**Choice of biaxial strain in the (001) plane for a target density in YAlGaN3 (Imm2)**

I ask at which biaxial strain in the (001) plane the density of YAlGaN3 (Imm2) reaches 5.507 g/cm³, within 0.010 g/cm³, and answer it with PET-OMat-S calculations in UPET 0.3.1. Calculations can be done at 0, +0.8, +1.6 and +2.4 % and at no other settings.

At 0 % the result is 5.648 g/cm³.

I next try +1.6 %, because the current value is too high and stretching a crystal usually lowers its density. The run gives 5.505 g/cm³. This meets the target of 5.507 g/cm³ within the tolerance, so no further run is needed.